## Determination of the pressure at which Ta3VO10 (Pm) attains a specified mean nearest-neighbour distance

Calculations with PBEsol in Quantum ESPRESSO are used to establish the pressure that gives Ta3VO10 (Pm) a mean nearest-neighbour distance of 1.841 Å, to within 0.002 Å. No settings other than 0, 5, 10, 15 and 20 GPa are available for runs.

The search is begun at 0 GPa, where 1.860 Å is found.

A value that is too high has been obtained up to this point. Given that pressure usually brings the atoms closer together, the next run is made at 5 GPa. The result is 1.852 Å.

From a straight line through the two latest points, the target is expected at about 11.9 GPa. A run at 10 GPa, the nearest possible setting, gives 1.842 Å.

The result agrees with the target, 1.841 Å, to within the tolerance. The search is therefore stopped.